**Search of crystals of space group R3 for a set value of formation energy**

Which of 11 crystals of space group R3 has a formation energy of -1.86 eV/atom, within 0.10 eV/atom? To answer this, the formation energy is calculated for one candidate at a time with PBE in GPAW.

The table below gives the mean nearest-neighbour distance of each candidate, taken from earlier calculations.

```
candidate  mean nearest-neighbour distance (Å)
Ni3RuSn4                                 2.657
Li2NbSbS6                                2.418
AlIn3O6                                  2.018
TiMn2SnO6                                2.009
LuAl2BiO6                                1.990
Al3InO6                                  1.917
Mn2NiSnO6                                1.996
Zn2GePbO6                                1.982
Ge5Sn3                                   2.601
LuAl2GaS6                                2.433
CoNi2WO6                                 1.956
```

Earlier results for crystals of space group R3 show that those with a larger mean nearest-neighbour distance mostly have a higher formation energy. This trend, which holds for crystals of space group R3, guides the choice of candidates. First, LuAl2BiO6 is calculated, giving a formation energy of -2.59 eV/atom. Too low, so the search moves to a larger mean nearest-neighbour distance. Li2NbSbS6, at 2.418 Å, yields -0.64 eV/atom. This is too high, so the next candidate has a smaller mean nearest-neighbour distance: TiMn2SnO6, with 2.009 Å. It gives -1.90 eV/atom. Being within the tolerance, this crystal satisfies the search, and no further candidates are examined.